# Finding the pressure that brings CdHg3Te2S2 (P4/mmm) to a chosen lattice parameter a

To find where the lattice parameter a of CdHg3Te2S2 (P4/mmm) comes to 4.08 Å, within 0.01 Å, we vary the pressure and calculate each setting with PBE in VASP 6.6.1. Only the settings 0, 1.5, 3 and 6 GPa are available for calculation.

The first run, at 3 GPa, gives 4.10 Å. So far the result is too high, and physics points the way: pressure usually shortens the lattice parameters. The search therefore tries 6 GPa and obtains 4.05 Å. No setting meets the target. The neighbours 3 GPa and 6 GPa bracket 4.08 Å, but both miss it by more than the tolerance allows. Of the two, 3 GPa comes closest with 4.10 Å, and a straight line between them crosses the target near 4.2 GPa.